Among 10 crystals of space group I4/mmm that contain oxygen, which has a formation energy of −2.187 eV/atom? We accept a deviation of 0.050 eV/atom. The formation energy comes from MACE-MPA-0+D3(BJ) calculations in MACE 0.3.16, one candidate at a time. The volume per atom of every candidate is known from earlier calculations. The table lists them.

```
candidate      volume per atom (Å³)
Ca4Bi2O                      26.129
Ba4HfSnPb2O12                15.294
Ta2O5                        18.812
K2HgO2                       21.671
Ca4Sb2O                      25.064
Ca4As2O                      22.371
Nb2PbBi2O9                   13.821
Ca4Ti2SiGeO12                10.720
Sr2PbO4                      16.351
Sr4Bi2O                      30.795
```

A guide for crystals of space group I4/mmm that contain oxygen: when the volume per atom is larger, the formation energy is mostly higher. Earlier results show this.

K2HgO2 is tried first. Its formation energy is −1.253 eV/atom.

We need to come down, so we choose Ca4Ti2SiGeO12, whose volume per atom is smaller, at 10.720 Å³. This gives −3.053 eV/atom.

The last two results, joined by a straight line, point to a volume per atom of about 15.989 Å³. Nearest among the remaining crystals is Sr2PbO4, with 16.351 Å³. Its result is −2.221 eV/atom.

That matches the target of −2.187 eV/atom. The search ends here.